Which of 9 crystals of four elements has a Young's modulus of 97.9 GPa, within 8.0 GPa? To answer this, PBEsol calculations are run in VASP on one candidate after another. For each candidate, the mean nearest-neighbour distance is already known from earlier calculations. These values are listed below.

| candidate | mean nearest-neighbour distance (Å) |
|---|---|
| Al6SbAs3P2 (Cm) | 2.42 |
| HfCdAs2O8 (I-4m2) | 1.79 |
| Zr2Si3GeN8 (R3m) | 1.92 |
| Mn6ZnGeC2 (P4/mmm) | 2.03 |
| NaTa2AgO6 (Amm2) | 2.13 |
| Cs2Cd2Br3F3 (R-3m) | 2.68 |
| Zn2CdTe2Se (P3m1) | 2.57 |
| Al4GaSb3P2 (R3m) | 2.50 |
| Al3CuP2Te2 (P-4m2) | 2.44 |

Earlier results suggest a useful rule for crystals of four elements: where the mean nearest-neighbour distance is larger, the Young's modulus is mostly lower. The search followed this rule in choosing candidates. For Cs2Cd2Br3F3, the first candidate, the Young's modulus is 50.6 GPa. As this is below the target, the next candidate is Zn2CdTe2Se, whose mean nearest-neighbour distance of 2.57 Å is smaller. Its calculation yields 52.3 GPa. The value falls short of the target, and the search therefore moves to a smaller mean nearest-neighbour distance. For Al6SbAs3P2, with a mean nearest-neighbour distance of 2.42 Å, the result is 99.6 GPa. The result agrees with the target of 97.9 GPa within the tolerance, and the search among the crystals ends here.